The task: find the pressure that gives V2ZnO6 (C2/m) a band gap of 2.34 eV, within 0.01 eV. We calculate with r2SCAN in GPAW 26.7.0. We restrict the search to the settings we can compute, which are 0, 2, 4, 6 and 8 GPa.

The search starts at 4 GPa, with a result of 2.36 eV. The result lies too high. A single run cannot show the trend. We test 2 GPa and get 2.40 eV. This moves away from the target. So the next run uses 6 GPa, in the opposite direction. It yields 2.33 eV. That is close enough to 2.34 eV, and we stop here after three runs.